# Which biaxial strain in the (0001) plane gives MoS2 (P6_3/mmc) the mean nearest-neighbour distance we want

Take MoS2 (P6_3/mmc). Which biaxial strain in the (0001) plane gives it a mean nearest-neighbour distance of 2.4136 Å, to within 0.0020 Å? We'll find out by running MACE-MPA-0+D3(BJ) in MACE. The choices are 0, +1.2, +2.4 and +3.6 %. Those are the only settings we can run.

Let's begin at +1.2 %. We get 2.4165 Å.

Right now we are too high. Here is the physics: stretching a crystal usually moves its atoms apart. That points to 0 %. The result is 2.4087 Å. So the search ends without a match. The target is 2.4136 Å. It sits between 0 % and +1.2 %. There is no setting between those two. The best we have is +1.2 %, which gives 2.4165 Å. A linear estimate puts the target at about +0.8 %.